Which of 9 crystals of four elements has a minimum direct gap of 1.0 eV, within 0.1 eV? The minimum direct gap is calculated with r2SCAN in GPAW, one candidate at a time.

Earlier calculations give the formation energy of each candidate:

```
candidate            formation energy (eV/atom)
CdAg2SnS4 (I-42m)                         -0.47
Cd3Hg3Te5Se (P3m1)                        -0.40
NaPCO (R3m)                               -0.58
Sn2Sb2Te3S2 (Cm)                          -0.18
SrAl2SnO6 (R32)                           -2.65
YInCd2O5 (P6_3/mmc)                       -2.09
LaTa2AlS8 (C2)                            -1.30
TiPt2SnS8 (C2/m)                          -0.70
ZrSiPb2O6 (Amm2)                          -2.44
```

For crystals of four elements, a higher formation energy has mostly gone with a smaller minimum direct gap in earlier results. The choice is guided by that.

With SrAl2SnO6 as the starting point, the result is 1.3 eV.

That is too high, so a crystal with a higher formation energy is next: ZrSiPb2O6, whose formation energy is -2.44 eV/atom. It gives 2.7 eV.

The result for ZrSiPb2O6 moved away from the target, against the rule of thumb, so formation energy is not all that counts. The search goes on. With the value too high, TiPt2SnS8 is tried next for its higher formation energy of -0.70 eV/atom. Result: 1.0 eV.

With a result matching 1.0 eV, this crystal is the one looked for. It took three runs.